Our goal is a maximum zone-centre phonon frequency without LO shift of 671.93 cm⁻¹, within 20.00 cm⁻¹, among 10 crystals that contain strontium. We run HSE06 in the unnamed code on one candidate at a time.

The table below lists the mean atomic mass of each candidate, which is already known.

| candidate | structure | mean atomic mass (u) |
|---|---|---|
| SrGa2Pt3 | P6/mmm | 135 |
| SrGa2Ag3 | P6/mmm | 92 |
| Sr2NiCuAs2 | P-6m2 | 75 |
| Sr2SiO4 | I4/mmm | 38 |
| SrCuAgGe2 | I-4m2 | 81 |
| SrBiAsO6 | P312 | 52 |
| Sr2NiCuP2 | P-6m2 | 60 |
| SrPb3O4 | I4mm | 97 |
| Sr2ScRuO6 | Fm-3m | 42 |
| SrAgGe3 | I4mm | 83 |

Earlier results for crystals that contain strontium show that those with a higher mean atomic mass mostly have a lower maximum zone-centre phonon frequency without LO shift. We use this to guide the choice. The search begins with SrGa2Pt3. Its maximum zone-centre phonon frequency without LO shift is 238.90 cm⁻¹. Too low. We pick SrCuAgGe2, whose mean atomic mass is lower at 81 u, and obtain 214.68 cm⁻¹. The result for SrCuAgGe2 breaks the rule of thumb, a reminder that the mean atomic mass is not the only factor. The search continues. We are below the target. The next crystal, Sr2ScRuO6, has a lower mean atomic mass (42 u) and gives 849.44 cm⁻¹. A linear estimate from the last two results points to a mean atomic mass of roughly 53 u. The closest candidate left is SrBiAsO6, at 52 u, which gives 683.01 cm⁻¹. This crystal meets the target of 671.93 cm⁻¹ within the tolerance, so we stop after four runs.